Choosing the biaxial strain in the (010) plane at which PtIrSiGe (Pm) attains a required volume per atom

For PtIrSiGe (Pm), which biaxial strain in the (010) plane gives a volume per atom of 15.89 Å³, within 0.02 Å³? We answer this with calculations in CP2K, using rev-vdW-DF2. Calculations can be run only at the following settings: -1.5, -0.75, 0, +0.75 and +1.5 %.

The first run, at 0 %, gives 15.65 Å³. So far the result is too low. Given that stretching a crystal usually gives it more volume, the setting on the side indicated is +1.5 %, and it yields 15.88 Å³. Since this is close enough to 15.89 Å³, the search ends at this point.